Share of O replaced by N and the maximum gap near the Fermi level of Ga4SiSnO10 (Amm2)

We search for the share of O replaced by N that brings the maximum gap near the Fermi level of Ga4SiSnO10 (Amm2) to 1.36 eV within 0.07 eV, using PBEsol in VASP 6.6.1. We can run calculations only at 0, 3.33, 5 and 10 %.

At 5 %, the first run yields 1.19 eV.
That lies below the target. One run cannot show which way to move, so the next run goes to 0 % and gives 2.31 eV.
Since the results at 0 % and 5 % bracket the target, we try 3.33 %, which lies in between, and get 1.37 eV.
This is close enough to 1.36 eV to meet the tolerance, so no further runs follow.
Interpolating between the runs, exactly 1.36 eV would occur at about 3.42 %.